Calculations with PBE in VASP determine at which pressure the minimum direct gap of KLuS2 (R-3m) reaches 3.15 eV, to within 0.01 eV. Calculations are available only at 0, 0.5, 1 and 2 GPa.

The first run, at 0 GPa, gives 3.18 eV.

The opening run, at an extreme setting, gave too high a value. That leaves settings on a single side. Next is 0.5 GPa, with a result of 3.15 eV.

The result lies close enough to 3.15 eV, within the tolerance, and the search is complete.